Looking for the biaxial strain in the (100) plane that gives Nb2O5 (C2/m) a band gap of 2.175 eV (within 0.008 eV). Using LDA in SIESTA 5.4.2. Crystal structures: relaxed with HSE06 first. The values here were calculated on those. We can compute at -1.5, -0.75, 0, +0.75 and +1.5 % and at no other settings.

First run at 0 %: 2.223 eV.

Over the target. A second setting is needed, −1.5 %. Result is 2.130 eV.

From a straight line through the last two results: about −0.77 %. Nearest setting, −0.75 %, gives 2.175 eV.

Close enough to 2.175 eV. Search done after three runs.